Control of density in In2AsP (R3m) by biaxial strain in the (0001) plane

The aim is to find the biaxial strain in the (0001) plane that brings the density of In2AsP (R3m) to 4.946 g/cm³ with a tolerance of 0.010 g/cm³. Calculations are carried out at the GFN1-xTB level in tblite. The search is restricted to the discrete settings -1.5, 0, +1.5 and +3 %.

The search begins at −1.5 %, where the value is 5.201 g/cm³. The present value is too high. Because stretching a crystal usually lowers its density, the appropriate next setting is +1.5 %, and this yields 5.030 g/cm³. The last two runs, joined by a straight line, indicate a setting of about +3.0 %. The nearest available choice is +3 %, returning 4.947 g/cm³. The result agrees with 4.946 g/cm³ to within the tolerance, so the search ends here, after three runs in total.